# Screening films with (010) faces by ionisation energy

Among 9 films with (010) faces, you look for an ionisation energy of 9.160 eV, with a tolerance of 0.100 eV. The calculations run one by one in GPAW with PBE0@PBE. A separate PBEsol relaxation fixed the crystal structures before this step.

The table below lists the band gap of each candidate, taken from earlier calculations.

```
candidate,crystal structure,film,band gap (eV)
PbF2(010),Pnma,7.7 Å,6.44
AlGa2AsP2(010),Cm,5.9 Å,1.70
ZrHfO4(010),Pmmn,8.9 Å,5.62
Zn4SeS3(010),Cm,9.6 Å,4.33
BaCl2(010),Pnma,4.7 Å,7.93
BiSbTe2S(010),Pm,14.7 Å,1.51
Si5Ge(010),Imm2,"11.6 Å, H-capped",2.19
Al4AsP3(010),Cm,7.8 Å,2.67
Al2GaIn3As3P3(010),Cm,18.4 Å,2.35
```

Among films with (010) faces, those with a larger band gap mostly have a higher ionisation energy in earlier results, and this guides our choice.

The search begins with Si5Ge(010). The calculation yields an ionisation energy of 5.247 eV. To raise the value, you take BaCl2(010), with a larger band gap (7.93 eV), and obtain 9.229 eV. The value is close enough to 9.160 eV, so this crystal is the answer.